The target is a minimum direct gap of 2.026 eV, with a tolerance of 0.200 eV. We compute candidates from 14 crystals that contain magnesium one after the other, using PBE0 in VASP 6.6.1. We first relax all structures with PBE and then run the calculations on them. The mean atomic mass is already known for every candidate. The table lists it:

```
candidate	structure	mean atomic mass (u)
MgTi2PbO6	I4mm	42.3
MgZn2CdSe4	Pm	72.9
YMg2VO6	Cc	28.4
Mg2Cd2TeSe3	P3m1	79.7
Mg2SiO4	spinel	20.1
MgHgSe2	P-4m2	95.7
MgHgTeSe	Pmm2	107.9
MgAg2SiS4	Pmn2_1	49.5
MgH2	rutile	8.8
MgO	rock salt	20.2
MgZnGa4O8	F-43m	35.5
YMg2PO6	Cc	26.4
MgCdSn2O6	Cm	47.0
YMg2NbO6	Cc	32.6
```

Among crystals that contain magnesium, a higher mean atomic mass has mostly gone together with a smaller minimum direct gap in earlier results, and the search makes use of this.

The first candidate is MgH2, and its minimum direct gap comes out as 6.451 eV. Too high. Next comes Mg2Cd2TeSe3, with a higher mean atomic mass of 79.7 u. We obtain 2.500 eV. A straight line through the two latest results points to a mean atomic mass near 88.2 u. Of the candidates left, MgHgSe2 (95.7 u) fits best. It gives 2.055 eV. This crystal matches the target of 2.026 eV, and the search stops after three runs.